Biaxial strain in the (001) plane needed for a chosen density in MoB (Cmcm)

Goal: find the biaxial strain in the (001) plane that gives MoB (Cmcm) a density of 8.61 g/cm³, to within 0.02 g/cm³. Each run is a MACE-MPA-0 calculation in MACE 0.3.16. The search is limited to -1.6, -0.8, 0, +0.8 and +1.6 %. Runs at other settings are not possible.

At 0 %, the first run gives 8.53 g/cm³. The current value is too low, and stretching a crystal usually lowers its density. We therefore try -1.6 % and get 8.70 g/cm³. The linear estimate is about -0.75 %. We use -0.8 %, the nearest setting, and obtain 8.61 g/cm³. That matches 8.61 g/cm³ within the tolerance, and the search is done.